### Finding a crystal with a chosen minimum direct gap among crystals that contain phosphorus

The task is to find a crystal with a minimum direct gap of 2.6 eV among 11 crystals that contain phosphorus. A result within 0.1 eV counts. We run GLLB-SC in GPAW 26.7.0, one candidate at a time. The crystal structures were relaxed beforehand, with HSE06.

To guide the choice, we use the mean atomic mass. It is known for all candidates, as listed below.

```
candidate         mean atomic mass (u)
Cd2SiSnP4 (I-4)                     62
SiSnPb2P4 (I-4)                     86
CdSiP2 (I-42d)                      51
ZnSnP2 (I-42d)                      62
SrCa2PN (P4/mmm)                    43
Al3InP4 (Amm2)                      40
GaInP2 (P3m1)                       62
Zn4SiSn3P8 (C2)                     56
Ca2SiSnP4 (I-4)                     44
ZnGeP2 (I-42d)                      50
InP (wurtzite)                      73
```

For crystals that contain phosphorus, past results show a trend. When the mean atomic mass is higher, the minimum direct gap is mostly smaller. We let this guide the search. First up: SrCa2PN. We get a minimum direct gap of 1.9 eV. With the result below the target, the search moved to Al3InP4, whose mean atomic mass is lower at 40 u, and obtained 2.6 eV. This crystal meets the target, 2.6 eV, and we stop after two runs.